### Finding the strain along [110] under uniaxial stress that gives AlNi3C (Pm-3m) a chosen density

My aim was to find the strain along [110] under uniaxial stress for which the density of AlNi3C (Pm-3m) comes to 6.883 g/cm³ with an accuracy of 0.004 g/cm³. I did this with PBEsol in VASP. Runs were possible only at 0, +1.5, +3 and +4.5 %, so I had to choose from these values.

I began with a run at +4.5 %, which gave 6.797 g/cm³. Because stretching a crystal usually lowers its density, and my value was too low, I tried +3 % next and obtained 6.827 g/cm³. The straight line through the two most recent points meets the target at about +0.2 %, so I chose 0 % as the nearest possible setting. This gave 6.884 g/cm³. Because this result is within the tolerance of the target, I did not need any further runs.